# Finding a prescribed bulk modulus within crystals that contain neodymium

Using MACE-MPA-0 in MACE 0.3.16, we calculate the bulk modulus of one candidate after another from 17 crystals that contain neodymium until one comes within 6.00 GPa of 34.28 GPa. For each candidate, the formation energy is already known from previous calculations. These values are collected below.

| candidate | structure | formation energy (eV/atom) |
|---|---|---|
| NdB6 | Pm-3m | -0.491 |
| NaNdZr2O6 | Fm-3m | -3.082 |
| NdAlAu | P6_3/mmc | -0.705 |
| LiNdSO | P4/nmm | -2.466 |
| NdTiSO2 | P4/mmm | -2.554 |
| Na2LaNdO4 | I-4m2 | -2.810 |
| NaNdTa2O6 | Fm-3m | -2.821 |
| CsNdNi4As4 | C2/m | -0.451 |
| NdMn6SiGe5 | P-6m2 | -0.336 |
| CaNdMg4 | F-43m | -0.092 |
| NdMn6Si3Ge3 | P3m1 | -0.348 |
| Nd2AlGaO6 | R-3 | -3.093 |
| NdGaGe | P-6m2 | -0.710 |
| LaNd3Zr4O14 | R-3m | -3.590 |
| NdAuPb | P6_3mc | -0.661 |
| Nd2TiAlO6 | P4/mmm | -3.280 |
| LaNdO3 | P3m1 | -3.551 |

Earlier results for crystals that contain neodymium show that those with a higher formation energy mostly have a lower bulk modulus. This guides the choice of the next candidate.

1. For the first candidate, NdB6, the bulk modulus comes out at 199.98 GPa.
2. Since the value exceeds the target, the next candidate should have a higher formation energy. This is CaNdMg4, at -0.092 eV/atom, which yields 31.92 GPa.

This crystal is therefore the one we were looking for, and no further candidates need checking.